This section determines the strain along [111] under uniaxial stress for which BaSrTi2O6 (Fm-3m) attains a density of 5.65 g/cm³, to within 0.01 g/cm³, using rigid-ion Morse calculations in LAMMPS. Only the settings -4.5, -3, -1.5 and 0 % are available for the runs.

As a starting point, a run at 0 % yields 5.55 g/cm³.

Stretching a crystal usually lowers its density, as is known from physics. With the current value too low, this fixes the side on which the next setting lies, and -1.5 % was therefore run. Its result was 5.60 g/cm³.

By a linear estimate from the two most recent runs, the target lies at about -3.0 %. The calculation at the nearest available setting, -3 %, gives 5.65 g/cm³.

This result lies close enough to the target, so no further runs are needed.

The table below lists all of the runs described above, in the order in which they were carried out.

| strain (%) | density (g/cm³) |
|---|---|
| 0 | 5.55 |
| -1.5 | 5.60 |
| -3 | 5.65 |